Here is how I searched 11 crystals that contain sulfur for a Young's modulus of 51.5 GPa, within 3.0 GPa. The runs used PBEsol+D3 in SIESTA, one candidate at a time. Earlier calculations give the mean nearest-neighbour distance for each candidate:

```
candidate     structure  mean nearest-neighbour distance (Å)
Al2AgAuS4           I-4                               2.3125
AlAgS2            I-42d                               2.3157
Cd4TeS3            P3m1                               2.5244
Zn4SO3            P-43m                               2.0260
ZnS         zinc blende                               2.3165
ZnS            wurtzite                               2.2993
CdZnS2             P3m1                               2.3799
Zn4S3O            P-43m                               2.1300
In2HgS4             I-4                               2.4924
ZnCd3SeS3           R3m                               2.3929
MgCd3Se2S2         P3m1                               2.5123
```

The choice follows a trend seen for crystals that contain sulfur: where the mean nearest-neighbour distance is larger, the Young's modulus is mostly lower. The first run was for Zn4S3O. It gave a Young's modulus of 92.2 GPa. That is too high, so I picked a crystal with a larger mean nearest-neighbour distance: CdZnS2, at 2.3799 Å. It gave 63.6 GPa. A linear estimate from the last two results points to a mean nearest-neighbour distance near 2.4856 Å. The closest remaining candidate is In2HgS4 (2.4924 Å). The result was 44.9 GPa. That falls short. A crystal with a smaller mean nearest-neighbour distance should help, so I ran ZnCd3SeS3, whose mean nearest-neighbour distance is 2.3929 Å. It gave 50.7 GPa. That matches 51.5 GPa within the tolerance. This is the one. It took four runs.